### Finding the biaxial strain in the (001) plane at which MnFe2Co (P2/m) reaches a target maximum atomic spin moment

This section asks which biaxial strain in the (001) plane gives MnFe2Co (P2/m) a maximum atomic spin moment of 3.234 μB, within 0.005 μB, and answers it with r2SCAN calculations in the unnamed plane-wave code. The structures entering these calculations are those obtained earlier by relaxation with PBE. Calculations can be done at -2, -1, 0, +1 and +2 % and at no other setting.

Starting at +1 %, the result is 3.245 μB. The result exceeds the target, and a single run gives no direction. A second run at -1 % yields 3.178 μB.

The results at -1 % and +1 % enclose the target. The next run is therefore at 0 %, between them, and yields 3.220 μB. No available setting meets the target. The target of 3.234 μB falls between the results of the neighbours 0 % and +1 %, neither of which is close enough, and the nearer one is +1 % at 3.245 μB. Linear interpolation places the target at about +0.6 %.